### The biaxial strain in the (10-10) plane at which Si3N4 (P6_3/m) reaches a given density

At what biaxial strain in the (10-10) plane does the density of Si3N4 (P6_3/m) come to 3.180 g/cm³, within 0.005 g/cm³? This is answered by calculations with MACE-MPA-0, carried out in MACE. The data set contains runs for -2.4, -1.6, -0.8 and 0 %, and for no other settings.

The first run, at 0 %, gives 3.145 g/cm³. Because stretching a crystal usually lowers its density, a value that is too low tells us which side to search next. The next setting is −0.8 %, with a result of 3.178 g/cm³. That lies close enough to the target of 3.180 g/cm³, so no further runs are needed.